This section determines the share of As replaced by N at which the lattice parameter a of Ga3In2As5 (C2) reaches 11.9052 Å, within 0.1000 Å. The answer is obtained from PBEsol calculations in Quantum ESPRESSO. The available runs are restricted to the settings 0, 40, 60, 80 and 100 %.

The first run, at 0 %, gives 13.0043 Å.

Because the initial run was made at the extreme setting and its value was too high, the search could continue in one direction only. At 40 % the value is 11.9388 Å. This meets the target within the tolerance, and the search is concluded.